Which of 10 films that contain calcium has an ionisation energy of 3.8 eV, within 0.1 eV, was determined by calculating the ionisation energy of the candidates one by one with PBE in SIESTA. The atomic positions and cell parameters had been optimized with PBEsol before these calculations were performed.

The band gap of each candidate, as known from earlier calculations, is listed in the following table.

\begin{tabular}{lrrr}
\hline
candidate & crystal structure & film & band gap (eV) \\
\hline
Ca3BN3(110) & P4/mmm & 12.5 Å & 0.869 \\
CaMgO2(10-10) & R-3m & 5.5 Å & 2.397 \\
Ca3AsN(001) & Pnma & 10.0 Å & 0.752 \\
CaAl2Si2(11-20) & P-3m1 & 8.3 Å & 0.386 \\
Ca2NCl(11-20) & R-3m & 5.4 Å & 0.697 \\
Ca2Sb(100) & I4/mmm & 4.7 Å & 0.434 \\
Ca4Sb2Se(11-20) & P-6m2 & 7.4 Å & 0.778 \\
SrCaTi2O6(100) & I-42m & 8.1 Å & 2.485 \\
CaMg2Sb2(0001) & P-3m1 & 7.5 Å & 1.530 \\
Ca3CdO4(110) & P4/mmm & 9.5 Å & 2.056 \\
\hline
\end{tabular}

For films that contain calcium, earlier results indicate that the ionisation energy is mostly higher when the band gap is larger. This relation was applied in selecting the candidates.

1. A value of 6.0 eV was obtained for the first candidate, SrCaTi2O6(100).
2. A crystal with a smaller band gap was required, since the result was too high. For CaMg2Sb2(0001), with 1.530 eV, the calculation yielded 3.7 eV.

Since this result lies within the tolerance, the search was concluded with this crystal.